The task is to find which of 11 crystals of space group Pm that contain oxygen has a maximum zone-centre phonon frequency without LO shift of 823 cm⁻¹, within 8 cm⁻¹. We calculate the maximum zone-centre phonon frequency without LO shift one candidate at a time with PBEsol in the unnamed code.

The following table gives the mean nearest-neighbour distance of the candidates, taken from earlier calculations.

| candidate | mean nearest-neighbour distance (Å) |
|---|---|
| ZrSi2GeO8 | 1.84 |
| BaCaHf2O6 | 2.14 |
| BaCaSn2O6 | 2.15 |
| K2NbVO6 | 1.97 |
| HfGeSn2O8 | 1.98 |
| TaNbV2O10 | 1.77 |
| Si2GeSnO8 | 1.83 |
| K2TaNbO6 | 2.10 |
| Ta3VO10 | 1.85 |
| WSnO5 | 1.89 |
| TaNbO5 | 1.92 |

For crystals of space group Pm that contain oxygen, earlier results link a larger mean nearest-neighbour distance to a lower maximum zone-centre phonon frequency without LO shift in most cases, and the search follows this trend. Starting with HfGeSn2O8, we obtain 780 cm⁻¹. To raise the value, we pick a crystal with a smaller mean nearest-neighbour distance, WSnO5 at 1.89 Å. It gives 877 cm⁻¹. The straight line through the two latest results hits the target near a mean nearest-neighbour distance of 1.94 Å. TaNbO5, at 1.92 Å, is the nearest remaining choice and returns 829 cm⁻¹. That value meets the target, which identifies this crystal and ends the search.